# Search among films that contain oxygen for a given electron affinity

Among 11 films that contain oxygen, a crystal with an electron affinity of 4.5 eV, within 0.1 eV, was sought. Candidates were calculated one after another with LDA in CP2K. The crystal structures had been relaxed beforehand with PBE.

The band gap of each candidate was known from earlier calculations and is listed in the table below.

```
candidate,crystal structure,film,band gap (eV)
Cu3AgO2(0001),R-3m,12.5 Å,0.778
Ge2N2O(010),Cmc2_1,8.8 Å,1.625
ZrTiO4(001),P2/c,7.7 Å,2.331
GaInO3(001),C2/m,17.9 Å,0.353
Ga2O3(100),C2/m,18.2 Å,1.802
Y2O3(0001),R-3c,12.7 Å,2.473
TiO2(001),Pnma,9.1 Å,2.306
Mg2ZnO3(001),Immm,9.1 Å,1.121
LaAl2BiO6(100),I-42m,10.7 Å,2.346
Al2O3(001),C2/m,22.0 Å,2.678
CO2(100),P4_12_12,4.1 Å,4.686
```

Among films that contain oxygen, a larger band gap had mostly gone with a smaller electron affinity in earlier results, and the candidates were chosen accordingly.

1. The first candidate, Ga2O3(100), gave an electron affinity of 5.7 eV.
2. The result exceeded the target, and Al2O3(001), whose band gap was 2.678 eV, was chosen for its larger band gap. It gave 4.2 eV.
3. Following a straight line through the two latest results, the target lay at a band gap of about 2.503 eV. Y2O3(0001), at 2.473 eV, was the nearest of those left and gave 1.3 eV.
4. With Y2O3(0001), the result went the wrong way despite the rule of thumb, which showed that the band gap alone did not settle the matter. The search was continued. Since the value was below the target, the search moved to a smaller band gap with TiO2(001), at 2.306 eV, which gave 4.5 eV.

This crystal was the one sought, and no further candidates were examined.